Matching a required volume per atom within a set of crystals that contain phosphorus

Among 12 crystals that contain phosphorus, one with a volume per atom of 24.0 Å³ (within 0.3 Å³) is sought. Candidates are calculated one after the other with LDA in GPAW.

Values of mean atomic mass are known in advance for all candidates and are shown below.

```
candidate          mean atomic mass (u)
NbP (rock salt)                    61.9
Zn2PF (P-6m2)                      45.2
AlInP2 (R3m)                       50.9
BaCd2P2 (P-3m1)                    84.8
GaInP2 (P-4m2)                     61.6
Al4SbAs2P (Pm)                     51.3
GaInP2 (R3m)                       61.6
Cd2PCl (P3m1)                      72.8
Al4As3P (Amm2)                     45.5
Nb2PC (P6_3/mmc)                   57.2
Cu3BiAs2P (P-6m2)                  82.9
Ga4SbP3 (P6_3mc)                   61.7
```

Earlier results for crystals that contain phosphorus indicate that those with a higher mean atomic mass mostly have a larger volume per atom, and the choice was guided by this. The first candidate is AlInP2, for which a volume per atom of 22.2 Å³ is obtained. As the result is below the target, Nb2PC was chosen next for its higher mean atomic mass (57.2 u). This gives 13.1 Å³. With Nb2PC, the value moved away from the target, which the rule of thumb did not predict. Mean atomic mass therefore does not account for everything, and more candidates are tried. To bring the result up, BaCd2P2 was tried, having a higher mean atomic mass of 84.8 u. It gives 24.0 Å³. The result lies within tolerance, so this is the crystal being searched for.